Calculations with MACE-MPA-0 in MACE serve to locate the share of Pb replaced by Cd at which Pb (fcc) reaches a lattice parameter a of 4.697 Å, within 0.030 Å. Runs are possible at 0, 25, 75 and 100 % only, so the answer has to be one of these settings.

The search begins at 0 %, with a result of 5.001 Å. A value above the target came from the very first run, which used an extreme setting. Only the settings on the opposite side are left, and 25 % is tried next, giving 4.915 Å.

From a linear estimate through the last two runs, the target lies near 88 %, so the next run is at 100 %, the closest setting available. It gives 4.490 Å. The last two runs, joined by a straight line, point to about 63 %. The run is made at 75 %, the nearest available setting, with a result of 4.677 Å. This is within the tolerance, and the search ends after four runs.